Using FLEUR with PBE, the net spin moment per atom is calculated for candidates from 9 crystals of space group Pm, one at a time, until one reaches 1.2 μB within 0.1 μB. Note on method: the structures were relaxed with PBEsol ahead of, and independently of, the calculations reported here. The candidates and their density of states near the Fermi level, as obtained in earlier calculations, are tabulated below.

```
candidate,DOS within 0.2 eV of the Fermi level (states/eV per atom)
Fe4CoNi,0.905
Co6NiCu,1.099
Co6NiRu,1.318
CoPt5Si2Ge,0.516
CoNiPdPt,1.220
CrW3CN3,0.504
V3PtSi4,0.841
Co2Pd5Pt,1.048
Co6NiRh,1.151
```

For crystals of space group Pm, previous results indicate that the net spin moment per atom is mostly larger where the density of states near the Fermi level is higher, and the search makes use of this.

The first candidate is Co2Pd5Pt, whose net spin moment per atom comes out at 0.7 μB.

With the value below the target, a candidate with a higher density of states near the Fermi level is needed, and CoNiPdPt (1.220 states/eV per atom) gives 0.8 μB.

Since the result is below the target, Co6NiRu is chosen next for its higher density of states near the Fermi level of 1.318 states/eV per atom. Its result is 1.3 μB.

This crystal is therefore the one being looked for.